The aim was to find, among 11 point defects in crystals that contain germanium, one whose change in volume per atom is 1.4 % to within 0.2 %, calculating candidates one after another with rigid-ion Morse in LAMMPS.

The distance to the site's neighbours of every candidate is available from earlier calculations and is collected here.

```json
[
  {"candidate": "CaGe2O5", "crystal structure": "Pbam", "defect": "Sn-doped, cell of 32 atoms", "mean distance to neighbours (Å)": 2.0126},
  {"candidate": "MgZnGe2O6", "crystal structure": "R3", "defect": "Si-doped, cell of 40 atoms", "mean distance to neighbours (Å)": 1.8425},
  {"candidate": "Zn2GeSnO6", "crystal structure": "R3", "defect": "Si-doped, cell of 40 atoms", "mean distance to neighbours (Å)": 1.8637},
  {"candidate": "ZnGeO3", "crystal structure": "Pnma", "defect": "Si-doped, cell of 40 atoms", "mean distance to neighbours (Å)": 1.8426},
  {"candidate": "Sc2Ge2O7", "crystal structure": "C2/m", "defect": "Sn-doped, cell of 33 atoms", "mean distance to neighbours (Å)": 1.9088},
  {"candidate": "MnGeO3", "crystal structure": "R-3", "defect": "Sn-doped, cell of 40 atoms", "mean distance to neighbours (Å)": 2.0150},
  {"candidate": "GeSnO4", "crystal structure": "Cmmm", "defect": "Si-doped, cell of 24 atoms", "mean distance to neighbours (Å)": 1.8773},
  {"candidate": "SiGeO4", "crystal structure": "Cmmm", "defect": "Sn-doped, cell of 24 atoms", "mean distance to neighbours (Å)": 2.0009},
  {"candidate": "GeO2", "crystal structure": "P4_2/mnm", "defect": "Ti-doped, cell of 24 atoms", "mean distance to neighbours (Å)": 1.9416},
  {"candidate": "Li2GeO3", "crystal structure": "Cmc2_1", "defect": "Si-doped, cell of 36 atoms", "mean distance to neighbours (Å)": 1.6140},
  {"candidate": "Mg3ZnGe2O8", "crystal structure": "R-3m", "defect": "Si-doped, cell of 28 atoms", "mean distance to neighbours (Å)": 1.6345}
]
```

Among point defects in crystals that contain germanium, a larger distance to the site's neighbours has mostly gone with a larger change in volume per atom in earlier results, and this guides which candidate to try.

Starting with Si-doped ZnGeO3, we obtain −0.9 %. The value is below the target, and the next candidate therefore has a larger distance to the site's neighbours. For Sn-doped CaGe2O5, with 2.0126 Å, the result is 2.6 %. A linear estimate from the last two results points to a distance to the site's neighbours of about 1.9543 Å. Among those left, Ti-doped GeO2 (1.9416 Å) is closest, with a result of 1.4 %. This is within the tolerance, so the crystal sought has been found after three runs.